This section determines the strain along [100] under uniaxial stress at which the minimum direct gap of Si3Ge3N8 (Imm2) reaches 3.731 eV, within 0.010 eV. The question is answered by calculations with GLLB-SC in GPAW. The atomic positions and cell shapes were taken from earlier relaxations carried out with PBE. Calculations can be performed only at the following settings: 0, +0.75, +1.5 and +2.25 %.

An initial calculation at 0 % yields 3.805 eV.

At the limit of the range the value obtained was higher than required. The search therefore moves inward to +0.75 %, for which the calculation gives 3.754 eV.

Since the previous change was in the right direction but too small, the setting is advanced to +2.25 %, where the result is 3.661 eV.

As the target falls between the results for +0.75 % and +2.25 %, the next calculation is performed at +1.5 %, an intermediate setting. It returns 3.705 eV.

No available setting reproduces the target of 3.731 eV within the tolerance. It lies between the results for the neighbouring settings +0.75 % and +1.5 %, of which +0.75 % comes closer, giving 3.754 eV. A straight line through the two results reaches the target at approximately +1.10 %.